A search over the share of Ge replaced by Sb for a target lattice parameter c in Si3Ge4C (Pm)

The aim is a lattice parameter c of 6.578 Å for Si3Ge4C (Pm), within 0.004 Å, by changing the share of Ge replaced by Sb. Each setting was calculated with PET-MAD-S 1.6, using UPET. One thing to be aware of is that the setting cannot be varied freely. Runs are possible at 0, 6.25, 12.5 and 25 % and at no other values.

The first run, at 6.25 %, gives 6.551 Å. That lies below the target, and from one run there is no way to know the right direction. So I checked 0 %, and it gives 6.526 Å. Drawing a straight line through the last two results puts the target at roughly 13.0 %. The closest setting I could use is 12.5 %, and it gives 6.578 Å. This is close enough to the target of 6.578 Å, and the search ends after three runs.